To find a crystal with a band gap of 2.9 eV (within 0.1 eV) among 9 crystals that contain beryllium, I ran PBEsol calculations in GPAW 26.7.0, one candidate after another. I should mention that the crystal structures were relaxed beforehand with HSE06, not with the method used here.

The mean atomic mass of each candidate, which was already available, is shown in the table that follows.

```
candidate	structure	mean atomic mass (u)
ZnBeTeSe	Pmm2	70.24
ZnBeTeSe	P222_1	70.24
BePbN2	I-42d	61.06
Be8S7O	Imm2	19.53
Be2GeSnAs4	I-4	63.63
Be4SO3	Imma	14.51
BeO	P4_2/mnm	12.51
BeTe	zinc blende	68.31
BeCN2	I-42d	12.26
```

I chose candidates with one trend in mind: in earlier results for crystals that contain beryllium, those with a higher mean atomic mass tend to have a smaller band gap.

I started with ZnBeTeSe (Pmm2), which came out at 1.4 eV.

That is too low, so the next candidate had a lower mean atomic mass: BePbN2, at 61.06 u. It gave 0.4 eV.

So BePbN2 broke the rule of thumb by moving away from the target, and the mean atomic mass isn't all that matters. The search carries on from here. With the result too low, I turned to Be8S7O, which has a lower mean atomic mass (19.53 u), and obtained 2.9 eV.

So this is the crystal in question, and the search ended after three runs.